The aim is to find the share of N replaced by C at which Sc3InN4 (I4/mmm) has a lattice parameter c of 9.132 Å to within 0.010 Å. Each run is a PBEsol calculation in VASP. The accessible settings are limited to 0, 6.25, 12.5 and 25 %.

Starting from 0 % gives 9.069 Å.

Too low a value from the first run, made at the outermost setting, leaves one side to search. Running 12.5 % next yields 9.182 Å.

A linear estimate from the last two points gives about 7.0 %. The closest setting available, 6.25 %, gives 9.135 Å.

This meets the target within the tolerance, which ends the search.